Calculations with PBE in VASP 6.6.1 were used to find the strain along [0001] under uniaxial stress giving Cs2Ba3Sr3 (R3m) a volume per atom of 65.9 Å³, within 0.1 Å³. The set of settings was fixed in advance at -2, -1, 0, +1 and +2 %, so runs could be made at these values only.

At +1 %, the first run gave 67.6 Å³. The result up to this point was too high, and stretching a crystal usually gives it more volume. The search therefore went on with -1 %, which gave 66.5 Å³. The last two runs, joined by a straight line, met the target near -2.1 %. The next run used -2 %, as near as was available, and gave 65.9 Å³. That met the target of 65.9 Å³ within the tolerance, so the search stopped.